Which of 12 films with (100) faces that contain arsenic has an ionisation energy of 5.11 eV, within 0.04 eV? We calculate the ionisation energy for one candidate at a time with PBE in GPAW.

The following table lists the mean nearest-neighbour distance for each candidate, taken from earlier calculations.

| candidate | crystal structure | film | mean nearest-neighbour distance (Å) |
|---|---|---|---|
| GaB2As3(100) | Imm2 | 3.6 Å | 2.08 |
| GaAlAs2(100) | P-4m2 | 14.3 Å | 2.48 |
| Al3AsP2(100) | I-4m2 | 3.9 Å | 2.33 |
| AlGa4As5(100) | I-4 | 13.6 Å | 2.51 |
| Al2GaAs3(100) | Imm2 | 10.2 Å | 2.47 |
| Al2InAs2P(100) | Imm2 | 6.1 Å | 2.46 |
| Na3AsSe4(100) | P-42_1c | 11.1 Å | 2.60 |
| In2SbAs(100) | Pmn2_1 | 4.5 Å | 2.68 |
| Ca2As(100) | I4/mmm | 4.6 Å | 2.95 |
| Ga5Sb4As(100) | Imm2 | 8.7 Å | 2.60 |
| Ga3Sb2As(100) | Imm2 | 4.3 Å | 2.52 |
| ZnAs(100) | Pbca | 8.6 Å | 2.46 |

Among films with (100) faces that contain arsenic, a larger mean nearest-neighbour distance mostly goes with a lower ionisation energy, according to earlier results. The search uses this to choose among the candidates.

1. A calculation on Al2GaAs3(100) opens the search and returns 5.20 eV.
2. To bring the result down toward the target, we choose a larger mean nearest-neighbour distance: GaAlAs2(100) with 2.48 Å, giving 5.10 eV.

With 5.10 eV, GaAlAs2(100) falls within the tolerance, and the search stops after two runs.